At which number of layers does the minimum direct gap of Ga2SeS (P-3m1) reach 1.9 eV within 0.1 eV? Determined by calculations with PBE+D3 in GPAW 26.7.0. Geometries come from a relaxation with PBE+D3(BJ). Runs are possible only at 1, 2, 3 and 4 layers.

First run at 3 layers gives 1.6 eV. Too low. One run does not show which way to go, so a second run at 4 layers: 1.5 eV. Wrong way. Run at 2 layers on the opposite side gives 1.9 eV. The search is complete after three runs, as this result lies within tolerance.

All runs, in the order made:

```
layers  minimum direct gap (eV)
3                           1.6
4                           1.5
2                           1.9
```